For Ga2CS (P3m1), which biaxial strain in the (0001) plane brings the minimum direct gap to 1.56 eV? We accept a result within 0.01 eV. Calculations are done with r2SCAN, using VASP 6.6.1. The available settings are 0, +1, +2 and +3 %. No other values can be run.

At 0 %, the first run gives 1.67 eV.

The first run used the setting at one end of the range, and its value came out too high. Only settings on one side remain, so +2 % is next. It gives 1.56 eV. Close enough. The search stops after two runs.